Tuning the in-plane stress of Mn2Co2N (P4/mmm) by biaxial strain in the (110) plane

This search finds the biaxial strain in the (110) plane that brings the in-plane stress of Mn2Co2N (P4/mmm) to −3.154 GPa, with a tolerance of 0.700 GPa. All runs were done with PBEsol in VASP. For this question, the choice is limited to -2, -1, +1 and +2 %, since those are the only settings at which runs are possible.

We start at +2 %. This gives 6.175 GPa. The current value is too high, and more stretching needs more tensile stress. This points to −1 % as the next setting. The run gives −3.473 GPa. This falls inside the tolerance, so no further runs are needed. In total the search took two runs.